To locate the biaxial strain in the (0001) plane giving an in-plane stress of −10.80 GPa (within 2.00 GPa) for AlBN2 (P3m1), a series of r2SCAN calculations was run in the unnamed plane-wave code. The grid of settings comprised -3, -1.5, +1.5 and +3 % only.

At +1.5 %, the initial calculation yielded 8.80 GPa. The value obtained so far was too high. Since more stretching needs more tensile stress, the next run used −3 %, which gave −21.38 GPa. According to a linear estimate based on the last two runs, the target lay at about −1.4 %. The next run was therefore made at −1.5 %, giving −10.01 GPa. The result met the target of −10.80 GPa within the tolerance, so no further runs were made.